The aim is to find the thickness of a film with (110) faces at which InAs (zinc blende) reaches a band gap of 1.11 eV, to within 0.07 eV. We use HSE06 calculations, run in VASP. We took structures that had already been relaxed with PBE. We can only run the calculation at 4.4, 8.7, 13.1 and 17.5 Å.

At 17.5 Å, the first run gives 0.89 eV. A first run at the outermost setting gave a value that was too low. The only way to go from there is toward the other end, so we tried 8.7 Å next and got 1.40 eV. Since the target falls between the runs at 8.7 Å and 17.5 Å, the next run is at 13.1 Å, in between. That gives 1.08 eV. This meets the target of 1.11 eV within the tolerance, so no further runs are needed.